Which of these 11 films with (11-20) faces reaches an ionisation energy of 4.5 eV? A miss of up to 0.1 eV is allowed. We compute the ionisation energy of one candidate after another, using PBE+D3(BJ) in GPAW 26.7.0. Structural relaxation was done first, with PBE, not with the method used for the values here.

Each candidate's band gap is already known from earlier work. Here they are.

\begin{tabular}{lrrr}
\hline
candidate & crystal structure & film & band gap (eV) \\
\hline
AlB2AsP2(11-20) & P3m1 & 8.7 Å & 0.52 \\
GaInAsN(11-20) & R3m & 7.4 Å & 0.22 \\
MgSnAs2(11-20) & – & 9 Å, As at the surface & 0.56 \\
Al3As2P(11-20) & P3m1 & 6.0 Å & 0.35 \\
CaCd2As2(11-20) & P-3m1 & 8.9 Å & 0.39 \\
In3As2P(11-20) & P3m1 & 4.3 Å & 1.69 \\
Al2PN(11-20) & P3m1 & 7.0 Å & 1.53 \\
Ga2InSb2P(11-20) & P3m1 & 4.3 Å & 1.40 \\
CaClF(11-20) & P6\_3/mmc & 7.8 Å & 5.26 \\
MgCd2Te3(11-20) & P3m1 & 4.6 Å & 2.41 \\
GaAlP2(11-20) & R3m & 5.8 Å & 0.55 \\
\hline
\end{tabular}

Among films with (11-20) faces, a larger band gap mostly goes with a higher ionisation energy. We use this to choose the next candidate.

GaAlP2(11-20) comes first. Its ionisation energy is 5.6 eV. A smaller band gap should bring the value down. So we try GaInAsN(11-20), at 0.22 eV. The result is 4.5 eV. That is the crystal we wanted. It took two runs.